Si3Ge (P3m1): setting the lattice parameter a by changing the pressure

This search looks for the pressure at which the lattice parameter a of Si3Ge (P3m1) comes to 3.832 Å, within 0.005 Å. Each run uses Tersoff in LAMMPS 22 Jul 2025. Only the values 0, 2, 4 and 8 GPa can be sampled in the calculations.

The starting point is 0 GPa. It gives 3.880 Å.

The value is too high at this point. We moved to 4 GPa, since pressure usually shortens the lattice parameters. The new value is 3.829 Å. The result is within the tolerance, so the search stops. In total we made two runs.